## NiPd2MoGe2 (P-4m2): finding the biaxial strain in the (100) plane that gives a chosen volume per atom

Which biaxial strain in the (100) plane brings the volume per atom of NiPd2MoGe2 (P-4m2) to 14.747 Å³, within 0.007 Å³? Calculations with r2SCAN, carried out in VASP, settle this. Runs are possible at -2.4, -1.6, -0.8 and 0 % and at no other setting.

We begin at 0 %. The result is 14.833 Å³. The current value is too high. Since stretching a crystal usually gives it more volume, the setting should move accordingly. The next run uses -1.6 %. Its value is 14.743 Å³. The tolerance is satisfied. The search therefore ends. By interpolation, a value of precisely 14.747 Å³ corresponds to about -1.529 %.